Which of 10 films that contain aluminium has an ionisation energy of 5.86 eV, within 0.03 eV? We calculate the ionisation energy with PBE+D3(BJ) in CP2K, one candidate at a time. The structures used here come from an earlier relaxation with PBE.

Here is the band gap of each candidate, as found in earlier calculations.

| candidate | crystal structure | film | band gap (eV) |
|---|---|---|---|
| LiAlS2(11-20) | R3m | 3.8 Å | 3.55 |
| Al3Ga2Sb5(010) | Cm | 8.8 Å | 0.77 |
| Al5P4N(100) | Imm2 | 5.6 Å | 0.45 |
| Al3B3PN5(11-20) | – | 9 Å, P at the surface | 1.71 |
| AlSb(11-20) | wurtzite | 6.6 Å | 0.56 |
| Al2GaAsN2(100) | P2_1 | 10.3 Å | 1.50 |
| LiAlO2(11-20) | R-3m | 8.5 Å | 3.53 |
| Al3PN2(110) | Cmc2_1 | 10.1 Å | 2.20 |
| Al2AsP(11-20) | R3m | 7.9 Å | 1.32 |
| Ga3AlAs4(010) | Cm | 4.1 Å | 1.87 |

Among films that contain aluminium, a larger band gap mostly goes with a higher ionisation energy, according to earlier results. That helps us pick the next candidate. We start with Al3PN2(110). The result is 5.79 eV. The result is too low. We move to a larger band gap and take LiAlO2(11-20) (3.53 eV). It gives 5.86 eV. LiAlO2(11-20) gives 5.86 eV. That meets the target of 5.86 eV. It took two runs.